Picking from crystals that contain thallium the crystal closest to a target minimum direct gap

Which of these 9 crystals that contain thallium has a minimum direct gap of 1.02 eV, within 0.10 eV? We find out by calculating one candidate after another with r2SCAN+rVV10 in VASP. Before these calculations, the structures had been relaxed with r2SCAN. Known beforehand, the mean atomic mass of the candidates:

| candidate | structure | mean atomic mass (u) |
|---|---|---|
| TlAu3S2 | C2/m | 143 |
| InTlSe2 | I4/mcm | 119 |
| TlSbO3 | R-3 | 75 |
| Tl6SiGeF14 | Cmmm | 72 |
| InTlS2 | I4/mcm | 96 |
| TlAsF6 | R-3 | 49 |
| TlBS3 | P2_1/c | 62 |
| InTlTe2 | I4/mcm | 144 |
| TlS | I4/mcm | 118 |

Earlier results for crystals that contain thallium show that those with a higher mean atomic mass mostly have a smaller minimum direct gap. That guides the choice here.

First candidate: TlSbO3. Its minimum direct gap comes out at 2.89 eV.

Too high. So next a crystal with a higher mean atomic mass: TlS, whose mean atomic mass is 118 u. It gives 1.29 eV.

On a straight line through the last two points, the target needs a mean atomic mass of roughly 125 u. Nearest among those left: InTlSe2, at 119 u. It gives 1.01 eV.

That matches the target of 1.02 eV, so this crystal is the one, found after three runs.